Among 13 films that contain lead, we look for one with an electron affinity of 3.8 eV, within 0.1 eV. The electron affinity is calculated with PBE in VASP for one candidate after another. Before these calculations, the structures were relaxed with a different method, PBEsol.

Earlier calculations have already provided the band gap for all candidates. They are collected in the following table.

| candidate | crystal structure | film | band gap (eV) |
|---|---|---|---|
| SnPbTeSe(11-20) | R3m | 8.8 Å | 0.7 |
| PbS2(100) | I4/mcm | 12.1 Å | 0.4 |
| Pb5Te2Se2S(010) | R3m | 4.4 Å | 1.4 |
| Pb3SeS2(11-20) | P-3m1 | 8.4 Å | 1.2 |
| Pb4SeS3(10-10) | R-3m | 6.1 Å | 0.4 |
| CdPbTe2(11-20) | R-3m | 4.4 Å | 1.0 |
| Pb2TeS(010) | C2/m | 4.4 Å | 1.5 |
| CdPbSeS(11-20) | R3m | 8.2 Å | 1.3 |
| SnPb4Se5(010) | R-3m | 4.3 Å | 1.3 |
| Pb5TeSeS3(11-20) | R3m | 8.6 Å | 1.2 |
| Ba3Pb2S5(110) | – | 11 Å, Pb at the surface | 0.6 |
| Pb5Te4Se(110) | I4/mmm | 12.8 Å | 0.9 |
| PbF2(001) | P2_12_12_1 | 16.1 Å | 4.1 |

Earlier results for films that contain lead show that those with a larger band gap mostly have a smaller electron affinity. We use this to guide the choice.

Starting with SnPb4Se5(010), we obtain 3.3 eV. Too low, then, and so the next candidate should have a smaller band gap. We take PbS2(100) (0.4 eV) and find 4.3 eV. The last two results, joined by a straight line, reach the target at a band gap of roughly 0.9 eV. Pb5Te4Se(110), with 0.9 eV, is the nearest candidate left, and its result is 3.6 eV. A linear estimate from the last two results points to a band gap of about 0.8 eV. Of those left, SnPbTeSe(11-20) is nearest at 0.7 eV. It gives 3.8 eV. This is the crystal we were looking for, and the search ends here after four runs.